Among 14 crystals that contain selenium, we look for a minimum direct gap of 1.433 eV within 0.080 eV. Candidates are run one after another with HSE06 in the unnamed code. Before these calculations, the crystal structures were relaxed with PBE. Known values of mean atomic mass for all candidates:

```
candidate     structure  mean atomic mass (u)
PtSnSe2S2          Imm2                    89
ZnHgTeSe            R3m                   118
Zn2SeS             P3m1                    60
Zn7HgSe2S6           Cm                    63
Zn3Se2S            Cmcm                    64
MgSeO4             Cmcm                    28
Cd2TeSe            P3m1                   108
HfPtSe2S2          Imm2                    99
Zn3Cd2Te3Se2        R3m                    96
LaScTa2Se8           Cm                    98
MgMnSe2           Fd-3m                    59
Pb6Te3SeS2         P31m                   147
Cd5Te4Se            R3m                   115
CdHgTeSe           P3m1                   130
```

Among crystals that contain selenium, a higher mean atomic mass has mostly gone with a smaller minimum direct gap in earlier results, and the search uses this as a guide.

Starting from Zn2SeS, the calculated minimum direct gap is 2.456 eV.

With the result too high, we turn to PtSnSe2S2, which has a higher mean atomic mass (89 u). Result: 1.361 eV.

The search is therefore over: this crystal meets 1.433 eV.